The volume per atom of 10 crystals that contain strontium is calculated one by one with MACE-MPA-0 in MACE until one comes to 15.14 Å³ within 0.40 Å³. For every candidate the mean atomic mass is available beforehand:

```
candidate	structure	mean atomic mass (u)
Sr2TiSnO6	P4/m	43.8
Sr3LiSbO6	R-3c	44.3
SrZn2Ge2	I4/mmm	72.7
BaSr3Cu4O8	Cm	48.9
BaSrHfTiO6	F-43m	54.7
SrCaTi2O6	Amm2	31.9
Sr7CaSn8O24	Pm-3m	49.7
Sr2MnAlO5F	Pmmm	35.6
BaSrCrBiSe6	F-43m	96.0
Ba2SrHf4SnO12	I4/mmm	69.3
```

In earlier results for crystals that contain strontium, those whose mean atomic mass is higher mostly have a larger volume per atom. The selection follows this rule, restricted to crystals that contain strontium. Sr2TiSnO6 comes first and gives 12.94 Å³. Below target, so a higher mean atomic mass is needed. BaSr3Cu4O8, at 48.9 u, gives 15.38 Å³. This crystal is the one that was looked for. No further candidates are checked.